### Finding the biaxial strain in the (100) plane that gives Ni4B3 (C2/c) the wanted density

The question is at which biaxial strain in the (100) plane the density of Ni4B3 (C2/c) reaches 7.333 g/cm³, within 0.010 g/cm³. We answer it with CHGNet 0.3.0 calculations in the chgnet package. Runs exist for -2, -1, 0, +1 and +2 %. Those are the only settings we can pick from.

At 0 %, the first calculation comes out at 7.436 g/cm³. The value so far is too high. We know that stretching a crystal usually lowers its density, so the next setting should lie on the side that corrects this. That points to +2 %, which gives 7.292 g/cm³. A straight line through the last two results hits the target at roughly +1.4 %. The nearest setting to that is +1 %, which gives 7.361 g/cm³. Neither +1 % nor +2 % gives a result within the tolerance of the goal, even though 7.333 g/cm³ lies between them and they are neighbours. The closer one is +1 %, which gives 7.361 g/cm³. Interpolating linearly between the two results, we would expect to reach the target at about +1.4 %.